# Finding a crystal with a wanted mean nearest-neighbour distance among crystals of two elements

The aim is to find, among 15 crystals of two elements, one with a mean nearest-neighbour distance of 2.010 Å (tolerance 0.030 Å). Each candidate is calculated in turn with r2SCAN+D3(BJ)-ATM in the unnamed code.

Candidates and their mean atomic mass, known beforehand:

| candidate | structure | mean atomic mass (u) |
|---|---|---|
| HfS2 | P2_1/c | 80.9 |
| Ti4O5 | I4/m | 30.2 |
| Ga2O3 | Pbcn | 37.5 |
| ZrS2 | Pnma | 51.8 |
| TiO2 | P2_1/c | 26.6 |
| HfS2 | R-3m | 80.9 |
| GaS | zinc blende | 50.9 |
| WS2 | P6_3/mmc | 82.7 |
| Hf3N4 | I-43d | 84.5 |
| InP | wurtzite | 72.9 |
| ZrC | rock salt | 51.6 |
| GaSe | R3m | 74.3 |
| ZnSe | P4_2/mnm | 72.2 |
| RuSe2 | CdI2 type | 86.3 |
| ZrTe | WC type | 109.4 |

Among crystals of two elements, a higher mean atomic mass has mostly gone with a larger mean nearest-neighbour distance in earlier results. The choice follows this.

Starting with GaS, the mean nearest-neighbour distance comes out as 2.512 Å. Above the target, hence TiO2 next, whose mean atomic mass of 26.6 u is lower. Result: 1.907 Å. From a straight line through the last two points, the mean atomic mass should be near 30.7 u. We choose Ti4O5, with 30.2 u, and obtain 2.029 Å. The result is within tolerance, so this is the crystal sought, and the search ends after three runs.